The aim is to find the biaxial strain in the (0001) plane at which the mean nearest-neighbour distance of PdPt (R-3m) reaches 2.7280 Å, within 0.0040 Å. This is determined by calculations with PET-OMat-S in UPET 0.3.1. Calculations are available only at the following settings: -3, -2, -1 and 0 %.

At 0 %, the first run yields 2.7859 Å. It is known that stretching a crystal usually moves its atoms apart. As the value was too high, the search moved to -2 %, and the result was 2.7301 Å. With 2.7301 Å at -2 %, the target of 2.7280 Å is met. In total, two runs were made.